Among 14 crystals of space group P6_3mc, we seek one with a density of 12.14 g/cm³ to within 0.30 g/cm³, calculating the density with PBEsol in Quantum ESPRESSO 7.5 for one candidate at a time.

Known values of the mean atomic mass for all candidates are summarised as follows.

```
candidate  mean atomic mass (u)
ZnS                        48.7
CdS                        72.2
TlAuGe                    158.0
SiC                        20.0
MgZnCdTe3                  97.5
Sc2SeSO                    43.4
TaSiC2                     58.3
AlGa2P3                    43.2
HfC                        95.3
CdPbSe2                   119.4
MgCd2Te3                  105.3
Sc2BN3                     23.8
Zn2CdO3                    48.5
HgS                       116.3
```

For crystals of space group P6_3mc, earlier data suggest that the density is mostly higher where the mean atomic mass is higher, which is used to direct the search. For the first candidate, Sc2SeSO, the calculated density is 4.15 g/cm³. Since the result lies below the target, the next candidate should have a higher mean atomic mass. The choice is TlAuGe (158.0 u), giving 11.98 g/cm³. Agreement with 12.14 g/cm³ is achieved within the tolerance, identifying this crystal as the one sought.